Our question concerns W3Mo5N8 (P-6m2): what pressure brings its mean nearest-neighbour distance to 2.1335 Å, give or take 0.0010 Å? To find out, we run PBEsol calculations in VASP. You are limited to the settings 0, 5, 10 and 20 GPa, and no runs can be made at values in between.

Our first run is at 0 GPa, and it comes out at 2.1489 Å.
Since the value is too high and pressure usually brings the atoms closer together, there is no need to test settings on the other side. The next run, at 10 GPa, produces 2.1334 Å.
This result is within the tolerance, which completes the search.